# Searching crystals that contain gallium for a target effective hole mass

This part of the data set looks for a crystal among 9 crystals that contain gallium whose effective hole mass is 0.576 mₑ, to within 0.020 mₑ. Candidates are calculated one after the other with r2SCAN in the unnamed plane-wave code.

Earlier calculations give the minimum direct gap of each candidate, and these values are listed in the following table.

```
candidate,structure,minimum direct gap (eV)
Y2ScGaN4,R-3m,1.801
CaAlGaSe4,I-4,3.053
Al3Ga4Sb7,R3m,0.737
GaCd2AgSe4,I-42m,0.885
GaInAs2,Pmn2_1,0.344
GaInS3,C2/m,0.715
AlGa2SbAs2,Imm2,0.871
GaB2P3,P3m1,1.514
GaInAsP,Pmm2,0.726
```

Among crystals that contain gallium, earlier results indicate that a larger minimum direct gap mostly goes with a larger effective hole mass, so the search was steered by the minimum direct gap of each candidate. For GaInAs2, the first crystal tried, the result is 0.064 mₑ. That result is too low, so the next candidate is a crystal with a larger minimum direct gap: Y2ScGaN4, whose minimum direct gap is 1.801 eV. It gives 0.580 mₑ. That result matches the target of 0.576 mₑ, so this crystal is the one that was sought.